At what pressure does the lattice parameter c of C (P6_3/mmc) come to 4.1520 Å, within 0.0010 Å? This is settled by calculations with PBEsol in VASP. Runs could be performed at 0, 2, 4, 6 and 8 GPa and at no other settings.

The initial run at 0 GPa yields 4.1638 Å. The result is too high, and because pressure usually shortens the lattice parameters, the search moves to 2 GPa, where the value is 4.1578 Å. By a linear estimate from the last two runs, the target lies at about 3.9 GPa. The nearest setting, 4 GPa, yields 4.1519 Å. With this value inside the tolerance, no further runs are needed.